# Target uniaxial stress for Co2NiSi6 (I4/mmm): search over strain along [100] under uniaxial stress

The search looks for the strain along [100] under uniaxial stress that brings the uniaxial stress of Co2NiSi6 (I4/mmm) to 2.59 GPa within 0.50 GPa, using r2SCAN calculations in the unnamed plane-wave code. Each run must use one of the following settings: -2, -1, +1 and +2 %.

A first run at +2 % yields 4.79 GPa. The value is too high, and more stretching needs more tensile stress. The next setting is therefore +1 %, with a result of 2.41 GPa. This is within the tolerance, so the search ends. An exact value of 2.59 GPa would lie at about +1.08 %, by interpolation.